## Screening crystals that contain copper by Debye temperature

We now seek, among 9 crystals that contain copper, a crystal with a Debye temperature of 285.3 K, allowing 6.0 K. The Debye temperature is obtained with SevenNet-l3i5 in SevenNet 0.13.0 for one candidate after another.

For each candidate, the volume per atom is already known from previous calculations, and the table below gathers them.

<table>
<tr><th>candidate</th><th>structure</th><th>volume per atom (Å³)</th></tr>
<tr><td>GaInCu2O4</td><td>P-3m1</td><td>12.74</td></tr>
<tr><td>Al8Ni5Cu2Ir</td><td>Cmmm</td><td>12.57</td></tr>
<tr><td>LiBeCuIr</td><td>F-43m</td><td>11.01</td></tr>
<tr><td>CuPtIrRu</td><td>P4mm</td><td>14.17</td></tr>
<tr><td>HfCu</td><td>CsCl type</td><td>16.93</td></tr>
<tr><td>Co2NiCu</td><td>I4/mmm</td><td>11.10</td></tr>
<tr><td>ZnCu2GeTe3Se</td><td>P1</td><td>26.50</td></tr>
<tr><td>HfTiGaCuO6</td><td>R3</td><td>10.99</td></tr>
<tr><td>ZnCuSn2O4</td><td>P4mm</td><td>16.23</td></tr>
</table>

In earlier results for crystals that contain copper, the crystals whose volume per atom is larger mostly have a Debye temperature that is lower. This trend guides the choice.

We begin with LiBeCuIr and obtain 356.5 K. Since the value is too high, the next candidate is ZnCuSn2O4, with a larger volume per atom of 16.23 Å³. Its result is 266.8 K. A straight line through the last two points meets the target at a volume per atom of about 15.15 Å³. The nearest candidate left, CuPtIrRu with 14.17 Å³, gives 283.0 K. The result meets the target of 285.3 K within the tolerance, and this crystal is the one sought.